Task: determine the biaxial strain in the (001) plane for which the density of MnFe2Ni5Pd4 (Pmm2) equals 9.906 g/cm³ to within 0.020 g/cm³, using PBEsol calculations in the unnamed plane-wave code. Only -2, -1, 0, +1 and +2 % may be used as settings for the runs.

Run 1 at 0 %: 9.980 g/cm³.

The current result is too high. Given that stretching a crystal usually lowers its density, +2 % is the sensible next choice, and it yields 9.818 g/cm³.

A straight line through the two latest results meets the target near +0.9 %, so the next run is at +1 %: 9.895 g/cm³.

This falls within the tolerance, which ends the search.